Let's find, for ScSb (rock salt), the biaxial strain in the (110) plane at which the density is 5.721 g/cm³, allowing 0.007 g/cm³ either way. The calculations are done with PBEsol in the unnamed code. Before guessing, remember that the setting can only be -1, -0.5, 0, +0.5 and +1 %, because those are the runs we are able to do.

The first run, at 0 %, gives 5.665 g/cm³. So far the result is too low. We know that stretching a crystal usually lowers its density. That points us to -1 %, which comes out at 5.734 g/cm³. Somewhere between -1 % and 0 % the target must be crossed, so we take -0.5 % and get 5.699 g/cm³. So the search ends without a hit. -1 % and -0.5 % are neighbours, and 5.721 g/cm³ falls between their results, but neither is within the tolerance. The closer one is -1 %, at 5.734 g/cm³. A straight line between the two reaches 5.721 g/cm³ at about -0.81 %.